### Finding the wanted maximum zone-centre phonon frequency without LO shift among crystals of space group R3m

Goal: among 15 crystals of space group R3m, one with a maximum zone-centre phonon frequency without LO shift of 365 cm⁻¹, within 20 cm⁻¹. The maximum zone-centre phonon frequency without LO shift is calculated per candidate with r2SCAN in the unnamed code.

Earlier calculations give the volume per atom for every candidate. These values are collected in the following table.

| candidate | volume per atom (Å³) |
|---|---|
| Al2In3N5 | 13.45 |
| ZnO | 11.81 |
| TaWMoC2 | 12.01 |
| Ga2In5N7 | 14.39 |
| CdO | 16.29 |
| Zn5Cd2Te7 | 30.42 |
| AlGa4N5 | 11.18 |
| GeTe | 27.99 |
| InN | 15.61 |
| ZrSiC2 | 13.35 |
| YSc2GaN4 | 11.66 |
| HgO | 17.31 |
| Ga7Sb2As2P3 | 23.31 |
| In4SbAs2P | 29.40 |
| Sc2GaIn2N5 | 11.48 |

Among crystals of space group R3m, a larger volume per atom has mostly gone with a lower maximum zone-centre phonon frequency without LO shift in earlier results. The search uses this to choose candidates.

1. We start with ZrSiC2 and obtain a maximum zone-centre phonon frequency without LO shift of 777 cm⁻¹.
2. The value is too high. GeTe, with a larger volume per atom of 27.99 Å³, comes next and gives 158 cm⁻¹.
3. The last two results, joined by a straight line, point to a volume per atom near 23.09 Å³. Running Ga7Sb2As2P3, whose volume per atom of 23.31 Å³ is the nearest among those left, gives 366 cm⁻¹.

This crystal meets the target of 365 cm⁻¹, and the search stops here.